## Matching a required formation energy among crystals of three elements

Here the task is to find, among 10 crystals of three elements, a crystal with a formation energy of −1.636 eV/atom, within 0.100 eV/atom. The formation energy is calculated in VASP 6.6.1 with PBE+U, candidate by candidate. From earlier calculations, the volumes per atom of the candidates are as follows.

\begin{tabular}{lrr}
\hline
candidate & structure & volume per atom (Å³) \\
\hline
EuCdPt & Pnma & 24.34 \\
Gd12InNi6 & Im-3 & 25.16 \\
ZnCrF5 & C2/c & 13.38 \\
Gd2Ge2Pb & P4/mbm & 24.95 \\
EuGa2Ir3 & P6/mmm & 18.02 \\
EuCoSn3 & Cmmm & 25.33 \\
Fe2SO4 & P2\_1/c & 13.96 \\
Na3NiF6 & P2\_1/c & 12.69 \\
NaMn3F7 & Imma & 13.94 \\
Ti2Ni2O7 & C2/m & 12.10 \\
\hline
\end{tabular}

For crystals of three elements, previous results indicate that the formation energy is mostly higher where the volume per atom is larger. The search uses this to select candidates. First, NaMn3F7 is calculated. Its formation energy comes out as −2.916 eV/atom. The value falls short of the target, so the search moves to a larger volume per atom, taking EuGa2Ir3 (18.02 Å³). Its result is −0.487 eV/atom. Too high a result calls for a smaller volume per atom. The choice falls on Fe2SO4, whose volume per atom is 13.96 Å³, and it gives −1.582 eV/atom. The value matches −1.636 eV/atom within the tolerance, so this is the crystal sought.